My target is a transverse strain of -0.34 % for CdSnP2 (R3m), with a tolerance of 0.03 %. I vary the strain along [0001] under uniaxial stress and calculate each setting with PBEsol in VASP 6.6.1. Runs are possible only at -1.5, -0.75, +0.75 and +1.5 %, so the answer has to come from these settings.

At +0.75 % I get -0.17 %.

The value so far was too high. Since a crystal that is stretched in one direction usually shrinks across it, I moved to +1.5 %, on the side this points to, and obtained -0.34 %. This is within the tolerance, so I stopped the search after two runs.